Which of 10 crystals of three elements has a minimum direct gap of 1.17 eV, within 0.20 eV? We calculate the minimum direct gap for one candidate at a time, with PBEsol0 in VASP. The mean atomic mass is available for all candidates:

| candidate | structure | mean atomic mass (u) |
|---|---|---|
| Mg2ZnO3 | I4/mmm | 27.0 |
| Ga3InAs4 | P-43m | 78.0 |
| Sc6AsN5 | P31m | 34.6 |
| In6AsN5 | P31m | 69.5 |
| Ga3InP4 | P-43m | 56.0 |
| Al6AsN5 | P31m | 25.6 |
| MgSiAs2 | I-42d | 50.6 |
| CaSiAs2 | I-42d | 54.5 |
| Mg2CdO3 | I4/mmm | 34.8 |
| Ga3InSb4 | P-43m | 101.4 |

For crystals of three elements, earlier results link a higher mean atomic mass mostly to a smaller minimum direct gap. The next candidate is chosen accordingly.

1. We start with Ga3InAs4. Its minimum direct gap comes out as 1.65 eV.
2. Too high. We move to a higher mean atomic mass and take Ga3InSb4 (101.4 u), which gives 1.14 eV.

With the target, 1.17 eV, met, this is the crystal sought. The search ends after two runs.